## Which biaxial strain in the (10-10) plane gives AlB5N6 (P3m1) the required mean nearest-neighbour distance

We search for the biaxial strain in the (10-10) plane that brings the mean nearest-neighbour distance of AlB5N6 (P3m1) to 1.543 Å within 0.002 Å, using GFN1-xTB in tblite 0.8.0. We can run calculations only at -3.6, -2.4, -1.2 and 0 %.

The search begins at -1.2 %, which gives 1.571 Å. The current result is too high, and stretching a crystal usually moves its atoms apart. The search therefore tries -3.6 % next and obtains 1.544 Å. This is close enough to 1.543 Å to meet the tolerance, so no further runs follow.